### Matching a target ionisation energy among sheets that contain tellurium

Calculations with r2SCAN, run in VASP 6.6.1, are made one candidate at a time to find which of 14 sheets that contain tellurium reaches an ionisation energy of 5.71 eV, within 0.04 eV. Structural relaxation was done beforehand, with PBE+D3(BJ).

Earlier calculations give the band gap for every candidate, as shown in the table.

| candidate | form | band gap (eV) |
|---|---|---|
| MnBi2Te4 | 2 layers | 0.77 |
| Bi2TeSe2 | 2 layers | 0.99 |
| Bi2Sb4Te6Se3 | single layer | 1.00 |
| PtTe2 | turned 180°, Te over Te | 0.44 |
| TeO2 | 2 layers | 2.66 |
| BiSb3Te2Se4 | 2 layers | 0.70 |
| Sb2Te3 | 2 layers | 0.50 |
| CrGeTe3 | 2 layers | 0.53 |
| MnBiSbTe4 | single layer | 0.79 |
| BiSb3Te6 | single layer | 1.03 |
| InTe | turned 180°, Te over a hollow | 1.28 |
| Sb4Te5Se | 2 layers | 0.52 |
| Bi2Te2Se | parallel, Te over Se | 0.71 |
| Ga4TeSe3 | 2 layers | 1.56 |

Within sheets that contain tellurium, those with a larger band gap have mostly shown a higher ionisation energy in earlier results, and this guides the search.

We start with MnBi2Te4, which gives 4.71 eV. Since the value is too low, we turn to Ga4TeSe3, with a larger band gap of 1.56 eV. The result is 5.68 eV. This crystal is the one that was looked for, and the search ends here.